Which of 10 crystals that contain silver has a mean nearest-neighbour distance of 1.817 Å, within 0.040 Å? The mean nearest-neighbour distance is calculated with PBE in GPAW, one candidate at a time. The mean atomic mass is already known for each candidate:

```
candidate	mean atomic mass (u)
Na2AgSn (P6_3/mmc)	68.1
AgAuHg2 (Heusler)	176.5
In3CuAg2Au9 (P3m1)	159.8
GaNiCuAg (F-43m)	75.0
Li3AgBrCl3 (I4mm)	39.4
ScAgO2 (R-3m)	46.2
Mg2In3Ag3 (P-6m2)	89.6
NbAg7 (Im-3m)	106.0
AgI (zinc blende)	117.4
NaAgH2S2 (Pccm)	32.8
```

The choice among crystals that contain silver is guided by earlier results. Within crystals that contain silver, a higher mean atomic mass mostly comes with a larger mean nearest-neighbour distance. The first candidate is AgAuHg2, with a mean nearest-neighbour distance of 2.976 Å. Too high, so the search moves to a lower mean atomic mass. Li3AgBrCl3, with 39.4 u, gives 2.520 Å. This is too high, so a crystal with a lower mean atomic mass is next: NaAgH2S2, at 32.8 u. It gives 1.821 Å. The crystal matches the target of 1.817 Å. The search ends after three runs.